Worked example: the biaxial strain in the (010) plane at which Cu5AgSn2 (Pm) reaches a given strain normal to the plane

We wish to know the biaxial strain in the (010) plane at which the strain normal to the plane of Cu5AgSn2 (Pm) comes to -1.930 %, give or take 0.200 %. Calculations with PET-MAD-S 1.6, carried out in UPET, will settle the question. Runs are available at -2, -1, +1 and +2 % only, so the answer must be sought among these settings.

Starting at +1 %, the result is -1.015 %.
Our value is too high at this stage. Since a crystal that is stretched in a plane usually gets thinner across it, the next setting to try is +2 %, and it gives -1.930 %.
The value is now close enough to -1.930 %, and no further runs are needed.